Which of 12 films that contain sodium reaches a minimum direct gap of 2.687 eV, within 0.200 eV? We answer this with r2SCAN in VASP, calculating one candidate at a time. Earlier calculations supply these values of the mean nearest-neighbour distance for the candidates:

```
candidate,crystal structure,film,mean nearest-neighbour distance (Å)
NaLaO2(11-20),R-3m,5.4 Å,2.32
KNaTe(001),Pnma,18.5 Å,3.21
NaBiF6(001),Fm-3m,13.0 Å,2.03
NaBrO3(001),P2_13,13.3 Å,1.80
Na2Se(110),antifluorite,19.3 Å,2.90
NaMgF3(001),Pnma,10.7 Å,2.01
NaF(110),rock salt,11.3 Å,2.25
NaSbO3(11-20),R-3,10.7 Å,2.03
NaYbS2(11-20),R-3m,5.8 Å,2.64
NaTaN2(11-20),R-3m,7.8 Å,2.12
Na3P(10-10),P6_3/mmc,4.3 Å,2.64
Na3Sb(110),Fm-3m,8.0 Å,3.08
```

In earlier results, films that contain sodium whose mean nearest-neighbour distance is larger mostly show a minimum direct gap that is smaller. The choice of candidates relies on this. NaMgF3(001) comes first and gives a minimum direct gap of 6.872 eV. Too high, so we choose Na2Se(110), whose mean nearest-neighbour distance is larger at 2.90 Å. Its result is 2.628 eV. This is the crystal the search looks for, so the search stops.